## Candidates for a given minimum direct gap from crystals of three elements

The question is which of 10 crystals of three elements has a minimum direct gap of 6.8 eV, within 0.2 eV. The minimum direct gap is calculated one candidate at a time with PBE0 in VASP 6.6.1. The crystal structures were relaxed beforehand with PBE. Below, the candidates are listed with their known mean atomic mass.

```json
[
  {"candidate": "SiGeO4", "structure": "P2_1", "mean atomic mass (u)": 27},
  {"candidate": "HfSiO4", "structure": "Cmmm", "mean atomic mass (u)": 45},
  {"candidate": "In2PN", "structure": "P3m1", "mean atomic mass (u)": 69},
  {"candidate": "Si2SnO6", "structure": "C2", "mean atomic mass (u)": 30},
  {"candidate": "Hg5Te3Se2", "structure": "R3m", "mean atomic mass (u)": 154},
  {"candidate": "MgZn2Se3", "structure": "P3m1", "mean atomic mass (u)": 65},
  {"candidate": "Al5AgS8", "structure": "F-43m", "mean atomic mass (u)": 36},
  {"candidate": "Mg3N2O8", "structure": "P2_1/c", "mean atomic mass (u)": 18},
  {"candidate": "YHF2", "structure": "P4/mmm", "mean atomic mass (u)": 32},
  {"candidate": "TaNbO5", "structure": "Pm", "mean atomic mass (u)": 51}
]
```

Earlier results for crystals of three elements show that those with a higher mean atomic mass mostly have a smaller minimum direct gap. This trend guides the choice of candidates. The calculation for Al5AgS8 comes first. It yields 3.1 eV. The result falls short of the target. So we choose Mg3N2O8, whose mean atomic mass is lower at 18 u. Its result is 7.9 eV. A straight line through the last two results puts the target at a mean atomic mass of about 22 u. Of the crystals left, SiGeO4 comes nearest with 27 u, and it gives 6.7 eV. This matches the target of 6.8 eV within the tolerance. It is the crystal that was sought.